## Finding a crystal with a set maximum zone-centre phonon frequency without LO shift among crystals that contain phosphorus

Which of 8 crystals that contain phosphorus has a maximum zone-centre phonon frequency without LO shift of 326.52 cm⁻¹, within 3.00 cm⁻¹? The search answers this by calculating one candidate at a time with GFN1-xTB in tblite 0.8.0. The mean atomic mass is known for all candidates. The table lists it.

<table>
<tr><th>candidate</th><th>structure</th><th>mean atomic mass (u)</th></tr>
<tr><td>Al3Ga3SbP5</td><td>P3m1</td><td>47</td></tr>
<tr><td>In4As3P</td><td>Pm</td><td>89</td></tr>
<tr><td>Al2GaAs2P</td><td>I-4m2</td><td>51</td></tr>
<tr><td>Al8As5P3</td><td>Pm</td><td>43</td></tr>
<tr><td>Al2GaIn2P5</td><td>Cm</td><td>51</td></tr>
<tr><td>Al5GaAs5P</td><td>Cm</td><td>51</td></tr>
<tr><td>In4AsP3</td><td>Amm2</td><td>78</td></tr>
<tr><td>AlIn2P3</td><td>P3m1</td><td>58</td></tr>
</table>

For crystals that contain phosphorus, earlier results link mean atomic mass and maximum zone-centre phonon frequency without LO shift. A higher value of one mostly comes with a lower value of the other. The choice of candidates follows this.

The search starts with Al2GaIn2P5. The result is 397.28 cm⁻¹.

Too high a value calls for a higher mean atomic mass. The next candidate is In4AsP3, at 78 u. The result is 330.81 cm⁻¹.

This result is too high. A crystal with a higher mean atomic mass is therefore next. This is In4As3P, with a mean atomic mass of 89 u. It gives 326.49 cm⁻¹.

The tolerance is met. The search ends after three runs.